For Ge4TeSe3 (R3m), we look for the pressure that gives a lattice parameter a of 7.863 Å within 0.010 Å. The lattice parameter a is calculated with PET-OMAD-S, using UPET 0.3.1. For this question, the set of allowed settings is fixed: 0, 2, 4 and 8 GPa.

At 0 GPa, the first run gives 7.922 Å.

The next run uses 2 GPa and gives 7.861 Å. This choice follows from two facts: the value so far is too high, and pressure usually shortens the lattice parameters. The result meets the target of 7.863 Å within the tolerance. The search stops here.